Aim of this experiment: find the biaxial strain in the (001) plane that brings the in-plane stress of Mg2ZnHgTe3S (Pmm2) to −0.5 GPa (tolerance 0.1 GPa). Method: PBEsol, as implemented in VASP 6.6.1. Keep in mind that calculations are possible at -1, -0.5, +0.5 and +1 % and at no other settings.

The first run, at −0.5 %, gives −0.2 GPa.

Known from physics: more stretching needs more tensile stress. With the current value too high, the search moves to −1 % and obtains −0.5 GPa. The result is within the tolerance, which completes the search. In total we made two runs.